The aim is to find, among 11 crystals of space group Cm that contain antimony, a crystal with a volume per atom of 30.6 Å³, accepted within 0.3 Å³. Each candidate is calculated separately with r2SCAN, using VASP 6.6.1. The search is guided by the mean atomic mass, which is known for each candidate and listed here.

```json
[
  {"candidate": "Ga4GeSb2Te", "mean atomic mass (u)": 90},
  {"candidate": "Ga6SbAs2P3", "mean atomic mass (u)": 65},
  {"candidate": "Al2GaInSb4", "mean atomic mass (u)": 91},
  {"candidate": "Al5InSbAs3P2", "mean atomic mass (u)": 55},
  {"candidate": "Al4InSb2P3", "mean atomic mass (u)": 56},
  {"candidate": "Al8In2Sb5P5", "mean atomic mass (u)": 60},
  {"candidate": "In6Sb5As", "mean atomic mass (u)": 114},
  {"candidate": "In4SbAsP2", "mean atomic mass (u)": 90},
  {"candidate": "Ag10SbPS8", "mean atomic mass (u)": 74},
  {"candidate": "AlIn5SbAs3P2", "mean atomic mass (u)": 84},
  {"candidate": "In6SbAs2P3", "mean atomic mass (u)": 88}
]
```

Previous results for crystals of space group Cm that contain antimony point to a common trend, in which candidates with a higher mean atomic mass mostly have a larger volume per atom. This trend is used to pick the next candidate. The first crystal to be calculated is In4SbAsP2, and the result is 28.7 Å³. The result is below the target. The search therefore moves to a crystal with a higher mean atomic mass, Al2GaInSb4 (91 u), which gives 30.7 Å³. This value matches 30.6 Å³ within the tolerance, so this crystal is the one that was looked for.